### Target elastic constant C33 among crystals with the wurtzite structure

This page records a search among 8 crystals with the wurtzite structure for an elastic constant C33 of 229.14 GPa, within 3.00 GPa. Each candidate is calculated in turn with r2SCAN+rVV10 in VASP.

From earlier calculations, the following values of volume per atom are available for the candidates:

```
candidate  volume per atom (Å³)
CdTe                       34.7
HgSe                       29.3
HgTe                       35.0
InP                        25.5
InAs                       28.2
InSb                       34.8
CdSe                       28.6
InN                        15.5
```

Earlier results for crystals with the wurtzite structure show that those with a larger volume per atom mostly have a lower elastic constant C33. This was used to guide the choice of candidates. InSb is calculated first, and its elastic constant C33 comes out as 91.11 GPa. The value lies below the target, and a candidate with a smaller volume per atom is taken: InN (15.5 Å³), which gives 230.36 GPa. This crystal matches the target of 229.14 GPa within the tolerance and is taken as the result of the search.